Which of 12 crystals of space group P3m1 has a density of states near the Fermi level of 0.268 states/eV per atom, within 0.040 states/eV per atom? We calculate the density of states near the Fermi level with PBE in VASP, one candidate at a time.

Earlier calculations give the volume per atom of each candidate, as the following table lists.

```
candidate   volume per atom (Å³)
Co3Cu2Pd                    12.2
Cd2SnTeSe2                  26.6
Nb3WMo2C3                   13.3
VSiSnC                      18.0
CdHgAsCl                    31.7
TaNb2CN2                    11.1
CoNiCu                      11.2
Ge2SnPb3                    35.5
MgAl2GeC                    15.7
Zr2VCN2                     11.2
Co8RhIr                     11.8
Hf2AlCu                     18.7
```

The choice of the next candidate follows a trend seen in earlier results for crystals of space group P3m1: a larger volume per atom mostly comes with a lower density of states near the Fermi level.

1. For Zr2VCN2, our first candidate, the calculation yields 0.414 states/eV per atom.
2. The value lies above the target. We therefore choose MgAl2GeC, with a larger volume per atom of 15.7 Å³, and obtain 0.205 states/eV per atom.
3. A linear estimate from the last two results places the target near a volume per atom of 14.3 Å³. We take Nb3WMo2C3, the closest of those left at 13.3 Å³, and obtain 0.379 states/eV per atom.

After three runs, the search ends without a match. The results so far, together with the rule that guides the search, place the wanted crystal at a volume per atom between 13.3 Å³ and 15.7 Å³, but none of the untried candidates falls in that range. The closest result belongs to MgAl2GeC, at 0.205 states/eV per atom.